For HfNbPb2O6 (P4/mmm), we look for the biaxial strain in the (100) plane giving a density of 8.994 g/cm³, accepting results within 0.020 g/cm³. The calculations use CHGNet 0.3.0 in the chgnet package. The permitted settings are fixed at 0, +0.75, +1.5 and +2.25 %, and no other values can be requested.

The search begins with a run at 0 %. The result is 9.196 g/cm³. Because stretching a crystal usually lowers its density and the current value is too high, the workflow selects +1.5 % as the next setting. It returns 9.026 g/cm³. Since the value has moved towards the target but not reached it, +2.25 % is tried next, with a result of 8.939 g/cm³. Neither +1.5 % nor +2.25 % gives a result within the tolerance, although the target of 8.994 g/cm³ lies between their values and no setting exists between them. The best available is +1.5 % with 9.026 g/cm³. By straight-line interpolation, the target would be reached at about +1.78 %.